## Searching crystals that contain arsenic for a target estimated Vickers hardness

Which of 10 crystals that contain arsenic has an estimated Vickers hardness of 7.19 GPa, within 0.10 GPa? You calculate the estimated Vickers hardness for one candidate at a time with PBE in VASP 6.6.1.

The table below lists the bulk modulus of each candidate, taken from earlier calculations.

| candidate | bulk modulus (GPa) |
|---|---|
| Al2In2SbAsP2 (Pmm2) | 59 |
| In4AsP3 (P-43m) | 57 |
| Al2InSb2As (Cm) | 49 |
| Al3Ga3Sb3As2P (P31m) | 57 |
| AlGaIn2As4 (P-4m2) | 55 |
| InAs (Pa-3) | 47 |
| Ga4Sb3As (P-43m) | 48 |
| Al2Ga3AsP4 (Imm2) | 76 |
| Al3As2P (Imm2) | 72 |
| Al3As2N (I-4m2) | 89 |

The choice follows a trend from earlier results for crystals that contain arsenic. Where the bulk modulus is higher, the estimated Vickers hardness is mostly higher as well.

For In4AsP3, the first candidate, you obtain 4.47 GPa. The value is too low. Next is Al3As2N, whose bulk modulus of 89 GPa is higher, and the result is 7.23 GPa. The value is close enough to 7.19 GPa, so this crystal is the answer.